### Finding the biaxial strain in the (0001) plane that gives In4Sb2PN (R3m) the wanted in-plane stress

For In4Sb2PN (R3m), I'm looking for the biaxial strain in the (0001) plane that gives an in-plane stress of 1.2 GPa ± 0.2 GPa, using MACE-MPA-0 in MACE. For this check, the available settings are -3, -1.5, +1.5 and +3 %, so the answer has to come from one of those.

Run 1 at +3 % comes out at 2.4 GPa. The value so far is too high. Since more stretching needs more tensile stress, the next run goes to +1.5 %, which gives 1.2 GPa. That is within the tolerance, so the search stops here.